### Finding a wanted surface energy among films with (001) faces that contain tin

Here we go through 13 films with (001) faces that contain tin, calculating the surface energy of one at a time with MACE-MPA-0 in MACE, until one reaches 0.308 J/m² within 0.030 J/m². From earlier calculations, the candidates have the following mean nearest-neighbour distances.

| candidate | crystal structure | film | mean nearest-neighbour distance (Å) |
|---|---|---|---|
| RhSn(001) | P2_13 | 5.1 Å | 2.662 |
| CuAuSn2(001) | Pnnm | 6.5 Å | 2.708 |
| SrSnO3(001) | Pnma | 8.6 Å | 2.140 |
| Sn(001) | Cmce | 12.9 Å | 3.142 |
| Ni3Sn2Sb2(001) | C2/m | 15.3 Å | 2.595 |
| BaAg2SnS4(001) | I222 | 8.3 Å | 2.544 |
| SnSO(001) | P2_13 | 11.5 Å | 2.177 |
| Ni3Au2Sn2(001) | C2/m | 5.0 Å | 2.576 |
| Ni2AuSn(001) | Cmcm | 8.6 Å | 2.624 |
| Ni3Cu2Sn2(001) | C2/m | 4.8 Å | 2.407 |
| SnAs(001) | rock salt | 14.3 Å | 2.820 |
| SnO2(001) | Pa-3 | 7.7 Å | 2.030 |
| AuSn4(001) | Ccce | 6.6 Å | 2.775 |

The choice is guided by a trend seen in earlier results for films with (001) faces that contain tin: a larger mean nearest-neighbour distance mostly means a lower surface energy.

First we calculate SnSO(001) and obtain 0.778 J/m². Too high, so we pick a larger mean nearest-neighbour distance. For Ni3Au2Sn2(001), with 2.576 Å, we get 0.844 J/m². The result for Ni3Au2Sn2(001) moved away from the target, against the rule of thumb. So the mean nearest-neighbour distance is not all that counts. We continue the search. Since the value is too high, we move to Sn(001), which has a larger mean nearest-neighbour distance (3.142 Å). The result is 0.296 J/m². The search ends here, since this crystal is the one sought.